The task is to find the biaxial strain in the (001) plane that brings the band gap of LaTaO4 (Cmc2_1) to 2.922 eV, within 0.020 eV. Each run is a WC calculation in SIESTA. Only the settings 0, +1.2, +2.4 and +3.6 % are open to us.

We begin at 0 %. The result is 3.251 eV. The first run used an extreme setting. Its value is too high. Only settings on one side remain. The next run uses +1.2 %. It gives 3.114 eV. By a linear estimate, the target lies at about +2.9 %. The nearest setting available is +2.4 %, which yields 3.003 eV. A straight line through the last two runs reaches the target at about +3.3 %. The nearest available setting is +3.6 %. It gives 2.921 eV. This meets the target within the tolerance. The search took four runs.